Task: find which of 13 crystals of space group P4/nmm has a band gap on the k-point mesh of 1.4 eV, within 0.1 eV. Band gap on the k-point mesh is calculated one candidate at a time with r2SCAN in VASP. Crystal structures were relaxed beforehand with PBE+U. Gaps under 0.1 eV are given as zero. The table gives the known mean atomic mass of every candidate.

| candidate | mean atomic mass (u) |
|---|---|
| Li2NiOF2 | 21.1 |
| BaScFe2O5 | 41.6 |
| Ba2NiO3F | 57.2 |
| Mn2AgBiO4 | 61.3 |
| Na2MnGeO5 | 28.2 |
| LiLaMnO4 | 37.8 |
| MnTl2SiO5 | 63.5 |
| Li2VSiO5 | 19.2 |
| DyVTlO4 | 68.8 |
| DyCrAgO4 | 55.2 |
| RbLaVO4 | 48.5 |
| NaLaVO4 | 39.5 |
| CsKV2F8 | 35.5 |

In earlier results for crystals of space group P4/nmm, the mean atomic mass and the band gap on the k-point mesh mostly move in opposite directions. A candidate with a higher mean atomic mass is therefore expected to have a smaller band gap on the k-point mesh. Candidate one, Ba2NiO3F, yields 0.0 eV. The value is too low. Na2MnGeO5, whose mean atomic mass is lower at 28.2 u, gives 1.4 eV. This is close enough to 1.4 eV. The crystal sought has been found after two runs.